**Finding the share of Nb replaced by Zr at which SrNbO3 (cubic perovskite) reaches a target density**

The task is to find the share of Nb replaced by Zr at which SrNbO3 (cubic perovskite) has a density of 5.50 g/cm³, to within 0.02 g/cm³. Each run uses PBE in the unnamed code. Runs can only be done at 0, 33.3, 66.7 and 100 %. Nothing in between is available.

The search begins at 100 %, with a result of 5.19 g/cm³. Run 1 was at an end of the available range. The value was too low. The search continues on the one remaining side. Setting 66.7 % gives 5.34 g/cm³. From a linear estimate through the last two points, the target lies near 31 %. The closest available setting, 33.3 %, yields 5.50 g/cm³. This meets the tolerance, which ends the search after three runs.